# Which biaxial strain in the (0001) plane gives Al2O3 (R-3c) the minimum direct gap we want

At what biaxial strain in the (0001) plane does the minimum direct gap of Al2O3 (R-3c) come to 9.0 eV, to within 0.1 eV? I looked for it with GLLB-SC, run in GPAW. Before these calculations, the structures were relaxed with PBEsol. I can only run it at -0.8, 0, +0.8 and +1.6 %.

Starting at -0.8 %, I got 9.8 eV. Since the first run already used a setting at the end of the range, there was nowhere to go but back. Its value had been too high. I moved to 0 %. That run gives 9.6 eV.

The last step helped, but not enough. +1.6 %, further along, gives 9.0 eV. That result meets the target within the tolerance. No further runs are needed.

This table gives each run in the order I made it.

\begin{tabular}{lr}
\hline
strain (\%) & minimum direct gap (eV) \\
\hline
-0.8 & 9.8 \\
0 & 9.6 \\
1.6 & 9.0 \\
\hline
\end{tabular}